Finding a suitable minimum direct gap among crystals that contain bromine

The question addressed here is which of 13 crystals that contain bromine reaches a minimum direct gap of 1.160 eV, allowing a deviation of 0.100 eV. Candidates were calculated singly with PW91 in FLEUR. Before these calculations, all structures were relaxed with PBE. The known mean atomic masses of the candidates are as follows.

| candidate | mean atomic mass (u) |
|---|---|
| Cs2CuAsBr6 (Fm-3m) | 88.37 |
| BaCu2PBr (I4mm) | 75.06 |
| LiBr (NiAs type) | 43.42 |
| NaAuBr3 (C2/m) | 91.93 |
| LaBi2BrO4 (P4/mmm) | 87.60 |
| Na2BrF (Pmmn) | 36.22 |
| CsPbBr3 (cubic perovskite) | 115.96 |
| KBr (rock salt) | 59.50 |
| SrLi4S2Br2 (P4/mmm) | 37.70 |
| Sr2BrN (R-3m) | 67.29 |
| LiAg3Br4 (C2/m) | 81.27 |
| SrLi4Se2Br2 (P4/mmm) | 48.13 |
| LuBi2BrO4 (P4/mmm) | 92.10 |

The selection is guided by earlier results for crystals that contain bromine: in these, a higher mean atomic mass mostly goes with a smaller minimum direct gap.

The first candidate is SrLi4S2Br2, whose minimum direct gap comes out as 2.671 eV. The next candidate is Sr2BrN, selected for its higher mean atomic mass of 67.29 u, since the previous value was too high. Its result is 1.975 eV. As the result exceeds the target, the search moves to a higher mean atomic mass. The next candidate, LiAg3Br4 (81.27 u), yields 1.237 eV. This crystal meets the target within the tolerance and is the one sought.